Which of these 12 crystals that contain titanium has a Fermi velocity of 2.707 ×10⁵ m/s, within 0.200 ×10⁵ m/s? The Fermi velocity is calculated with RPBE in VASP 6.6.1, one candidate at a time. Each crystal structure had first been relaxed with PBE, and these calculations build on that.

To guide the choice, the mean atomic mass is known for all candidates:

```
candidate,structure,mean atomic mass (u)
Ti2AlAs,Imm2,49.41
TiSi,Cmmm,37.98
TiSi2,Immm,34.68
TiWN2,P-3m1,64.93
MgTiTlAg,F-43m,96.11
ZrTiCS,R3m,45.79
TiMo,Cmmm,71.91
TiMoN2,P3m1,42.96
ZrTiN2,P4/mmm,41.78
Ti2BrN,P-6m2,47.41
Ti2AlGa,Pmmm,48.11
ZrTiN2,R-3m,41.78
```

Among crystals that contain titanium, a higher mean atomic mass has mostly gone with a lower Fermi velocity in earlier results. That is a useful guide for picking the next candidate.

First up is ZrTiN2 (P4/mmm), with a result of 6.992 ×10⁵ m/s. Since the result is above the target, a crystal with a higher mean atomic mass comes next. MgTiTlAg, at 96.11 u, gives 2.620 ×10⁵ m/s. That matches 2.707 ×10⁵ m/s within the tolerance, so this crystal is the one sought, found after two runs.